This protocol describes a search through 16 crystals of space group C2/m for a minimum direct gap of 1.5 eV, within 0.1 eV. The candidates are calculated one by one with SIESTA 5.4.2 at the WC level.

Previous calculations provide the formation energy of all candidates, and we summarise them in the table that follows.

| candidate | formation energy (eV/atom) |
|---|---|
| TaAlO4 | -3.0564 |
| Ba4TiSnO8 | -2.9693 |
| LuGaO3 | -2.6853 |
| Ba2LaSbO6 | -2.7177 |
| La4Y2O9 | -3.6141 |
| ScAlIn2O6 | -2.4620 |
| ScAlGa2O6 | -2.5455 |
| LuAlO3 | -3.2435 |
| Mg3HgF8 | -3.1014 |
| Sr2MgB2S6 | -1.3108 |
| Lu2ScAlO6 | -3.5218 |
| Ba2LaTaO6 | -3.2792 |
| Ba4ZrSnO8 | -3.0160 |
| LuInO3 | -2.5554 |
| Mg2TiGeO6 | -2.5449 |
| NaLiSc2O4 | -3.0890 |

The choice is guided by earlier results for crystals of space group C2/m. In those, crystals with a higher formation energy mostly show a smaller minimum direct gap. We start with LuAlO3 and obtain a minimum direct gap of 4.2 eV. Too high. The next candidate should have a higher formation energy, so we take Sr2MgB2S6, whose formation energy is -1.3108 eV/atom. Result: 1.6 eV. The search is complete: this is the crystal we were after, found after two runs.